**Pressure required for a specified lattice parameter a in Si7GeC6 (Cm)**

This memo records a search for the pressure at which Si7GeC6 (Cm) has a lattice parameter a of 10.842 Å, within 0.006 Å, using PET-OMAD-S in UPET 0.3.1. Runs are available only at the following settings: 0, 2, 4 and 8 GPa.

Run 1 at 0 GPa: 10.906 Å. The current value is too high. Since pressure usually shortens the lattice parameters, the next run uses 2 GPa. It gives 10.875 Å.

A straight line through the last two runs reaches the target at about 4.1 GPa. The nearest available setting is 4 GPa, which gives 10.845 Å. The result meets the target of 10.842 Å within tolerance. The search ends after three runs.

Runs described above, in the order in which they were made:

| pressure (GPa) | a (Å) |
|---|---|
| 0 | 10.906 |
| 2 | 10.875 |
| 4 | 10.845 |